## Log: screening arsenic-doped crystals that contain palladium by substitution energy

I want to find which of 10 arsenic-doped crystals that contain palladium has a substitution energy of −1.3 eV, within 0.1 eV. I calculate the substitution energy for one candidate at a time with PBEsol in the unnamed code. Earlier calculations give the following changes in volume per atom for the candidates:

```
candidate   crystal structure                                                             defect  change in volume (%)
PdPt3Si4                   Pm                                         As-doped, cell of 32 atoms                  1.06
PdPtSi2                P2_1/m  As-doped, −3% biaxial strain in the (010) plane, cell of 32 atoms                  0.78
CoPdSi                  P-62m                                         As-doped, cell of 27 atoms                  0.75
NiPdGe                 P4/nmm                                         As-doped, cell of 24 atoms                  0.45
Pd3P                     Pnma                                         As-doped, cell of 32 atoms                  0.90
Pd                        fcc                                         As-doped, cell of 27 atoms                  0.09
Pd2Si                   P-62m                                         As-doped, cell of 27 atoms                  0.93
SrPdP                P6_3/mmc                                         As-doped, cell of 24 atoms                  1.00
ZrTiPd2Si4                 Pm                                         As-doped, cell of 32 atoms                  0.56
NiPdSi                   Amm2                                         As-doped, cell of 27 atoms                  0.97
```

I go by a trend among arsenic-doped crystals that contain palladium: a larger change in volume per atom usually comes with a higher substitution energy. I started with As-doped Pd2Si and got 0.8 eV. To bring the value down I chose As-doped Pd, whose change in volume per atom of 0.09 % is smaller. Its result is −1.3 eV. Good enough: this crystal meets the target, and it took two runs.